### Finding a crystal with a set effective electron mass among crystals that contain silicon

The task was to find, among 10 crystals that contain silicon, one whose effective electron mass was 0.39 mₑ within 0.01 mₑ. Candidates were calculated one at a time with r2SCAN+D3(BJ) in VASP 6.6.1.

The table below lists the band gap of each candidate from earlier calculations.

| candidate | structure | band gap (eV) |
|---|---|---|
| Si2GeO6 | C222 | 5.4 |
| SiGeBi2Te6 | P31m | 0.8 |
| Si3N4 | Fd-3m | 4.1 |
| Si3PbC4 | Pmm2 | 1.1 |
| SiH | P-3m1 | 2.3 |
| SiTeS | Ima2 | 1.3 |
| MgSiO3 | Cmcm | 6.2 |
| SiSnSe3S | P3m1 | 0.7 |
| Si3SnC4 | Pmm2 | 1.2 |
| SiBiTe3 | P-31m | 1.0 |

Earlier results for crystals that contain silicon showed that those with a larger band gap mostly had a larger effective electron mass, and this guided the choice.

The effective electron mass of Si3PbC4, the first candidate, was 0.30 mₑ.

Since the result was too low, we chose Si3N4, with a larger band gap of 4.1 eV. It gave 0.38 mₑ.

It met the target of 0.39 mₑ, so no further crystals were examined.